Using PBEsol in VASP, we look for the biaxial strain in its plane at which Ga3TeSeS (single layer) has a band gap of 1.392 eV, give or take 0.030 eV. We did not relax the structures with the same method: that step was done with r2SCAN. The workflow can run calculations only at 0, +0.75, +1.5 and +3 %.

The first run, at 0 %, gives 1.687 eV.

With the first result too high and the first setting already at the edge of the range, there is only one direction left to search. Running +1.5 % next gives 1.411 eV. The result is within the tolerance, which ends the search.